### Effect of biaxial strain in the (110) plane on the volume per atom of PdCu3N (Pm-3m)

This search finds the biaxial strain in the (110) plane that brings the volume per atom of PdCu3N (Pm-3m) to 11.057 Å³, with a tolerance of 0.020 Å³. All runs were done with WC in Quantum ESPRESSO. Only the settings -1.5, 0, +1.5 and +3 % can be used here, so any value in between has to be judged from these runs.

We start at 0 %. This gives 11.207 Å³. At this point the result is too high. It is known that stretching a crystal usually gives it more volume. Following that, the next run uses -1.5 %, and the value there is 11.062 Å³. This falls inside the tolerance, so no further runs are needed. In total the search took two runs.